To find the biaxial strain in the (0001) plane at which GaN (wurtzite) attains an isotopically pure lattice thermal conductivity at 300 K of 326 W/(m K), within 3 W/(m K), we performed a series of PET-MAD-S 1.6 calculations with UPET. Since runs are possible only at -2.25, -1.5, -0.75 and 0 %, the answer is restricted to these values.

Starting at 0 %, we obtain 281 W/(m K).

With the first run at the edge of the range giving too low a value, the search could continue in one direction only, and the run at −1.5 % then gave 324 W/(m K).

This value lies within the tolerance, so the search was complete after two runs.